The question here is which of 14 crystals that contain silver has an effective hole mass of 0.680 mₑ, to within 0.060 mₑ. We calculate the effective hole mass for one candidate at a time with PBE+D3(BJ) in CP2K 2026.2. From previous calculations, the band gap of each candidate is as follows.

| candidate | structure | band gap (eV) |
|---|---|---|
| AlAgBr2Cl2 | Cm | 2.340 |
| BaAg2S2 | P-3m1 | 0.845 |
| CdAg2SiSe4 | I-4 | 0.623 |
| Li7AgO4 | P-43m | 2.488 |
| MgAg2GeS4 | I-4 | 1.163 |
| Ag2SnPbSe4 | I-4 | 0.459 |
| LiAgS | half-Heusler | 0.597 |
| AgAuF4 | I4/mcm | 0.937 |
| RbAgBr2 | P-3m1 | 2.073 |
| Ag3SI | R3 | 0.527 |
| AgBiTeSe | R3m | 0.499 |
| RbAgI2 | P-3m1 | 2.102 |
| AlAgS2 | P3m1 | 1.752 |
| Cs2LiAgCl4 | P4mm | 2.581 |

For crystals that contain silver, previous results suggest that the effective hole mass is usually larger when the band gap is larger. This steers the search.

The first candidate is Ag3SI, and its effective hole mass comes out as 1.028 mₑ. This is above the target, so we move to a crystal with a smaller band gap, namely Ag2SnPbSe4 (0.459 eV), which gives 0.707 mₑ. That matches the target of 0.680 mₑ, and the search stops after two runs.